Calculations with PBE in VASP 6.6.1 are used to determine the pressure at which Sc2InN3 (P-3m1) has a density of 5.72 g/cm³, to within 0.01 g/cm³. It should be kept in mind that the calculations were restricted to 0, 1.5, 3 and 4.5 GPa.

Starting at 0 GPa, the result is 5.67 g/cm³. The current value is too low, and the physics offers a clear guide here: pressure raises the density. Following this, the search turns to 1.5 GPa, where the value is 5.72 g/cm³. This meets the target of 5.72 g/cm³ within the tolerance, which concludes the search after two runs.